# Finding a target longitudinal speed of sound among crystals that contain mercury

Among 13 crystals that contain mercury, I searched for one with a longitudinal speed of sound within 0.05 km/s of 3.24 km/s, calculating the candidates one at a time with PBEsol in SIESTA. Earlier calculations give the mean nearest-neighbour distance of all candidates, as listed below.

| candidate | mean nearest-neighbour distance (Å) |
|---|---|
| MgHgTeSe (R3m) | 2.6885 |
| ZnCdHg2S4 (P-42m) | 2.4240 |
| MgIn4HgS8 (F-43m) | 2.5520 |
| MgHgSe2 (P6_3mc) | 2.6229 |
| ZnHgS2 (P3m1) | 2.3749 |
| Hg4SeS3 (P3m1) | 2.5679 |
| MgHg2Te3 (P3m1) | 2.8145 |
| ZnHg2S3 (P3m1) | 2.4227 |
| Zn2CdHgS4 (P-42m) | 2.3959 |
| BaHg2P2 (P-3m1) | 2.7412 |
| HgTe (P3_121) | 2.7948 |
| ZnHgSe2 (Cm) | 2.5150 |
| AlCdCuHgSe4 (I-4) | 2.4598 |

For crystals that contain mercury, earlier results indicate that a larger mean nearest-neighbour distance mostly goes with a smaller value of longitudinal speed of sound, and I chose the candidates with this in mind.

1. A first run for MgIn4HgS8 gives 4.51 km/s.
2. That is too high, so I turned next to a crystal with a larger mean nearest-neighbour distance: HgTe, whose mean nearest-neighbour distance is 2.7948 Å. It gives 2.39 km/s.
3. The linear estimate from the last two results is a mean nearest-neighbour distance of about 2.6975 Å. Among the remaining crystals, MgHgTeSe with 2.6885 Å is nearest, and its result is 3.22 km/s.

This crystal is the one I was looking for.